### Setting the biaxial strain in the (001) plane so that Ti7NiSi8 (Pm) has the required mean nearest-neighbour distance

The mean nearest-neighbour distance of Ti7NiSi8 (Pm) is to be brought to 2.462 Å, within 0.001 Å, by choosing the biaxial strain in the (001) plane. Each run is a PBE calculation in SIESTA. The runs are restricted to -2.25, -1.5, -0.75 and 0 %, and no other settings are available.

At 0 % the result is 2.469 Å. At present the value is too high. It is known that stretching a crystal usually moves its atoms apart, so the search moves to -1.5 %. This gives 2.455 Å.

A linear estimate from the last two runs puts the target near -0.75 %. We take the closest setting, -0.75 %, and obtain 2.462 Å. That lies within the tolerance, and the search is complete after three runs.

The runs described above are collected in the following table, in the order they were performed.

```
strain (%)  mean nearest-neighbour distance (Å)
0                                         2.469
-1.5                                      2.455
-0.75                                     2.462
```